Biaxial strain in the (0001) plane required for a target density in CdZnS2 (P3m1)

To find at which biaxial strain in the (0001) plane the density of CdZnS2 (P3m1) comes to 4.155 g/cm³, within 0.020 g/cm³, we ran calculations with PBE in VASP. Runs are possible at 0, +1.5, +3 and +4.5 % and at no other setting.

We start at 0 %, which gives 4.356 g/cm³.
So far the result is too high. It is known that stretching a crystal usually lowers its density, and this points to +1.5 % as the next setting. That run gives 4.271 g/cm³.
A straight line through the last two runs reaches the target at about +3.5 %. The nearest available setting is +3 %, which gives 4.190 g/cm³.
The last step went the right way but not far enough, so the next run is at +4.5 %, further on. It gives 4.111 g/cm³.
The search ends without a setting inside the tolerance. Settings +3 % and +4.5 % are neighbours, and their results bracket 4.155 g/cm³ without either falling within range. Of the two, +3 % comes closest with 4.190 g/cm³. Interpolating linearly between them puts the target at about +3.7 %.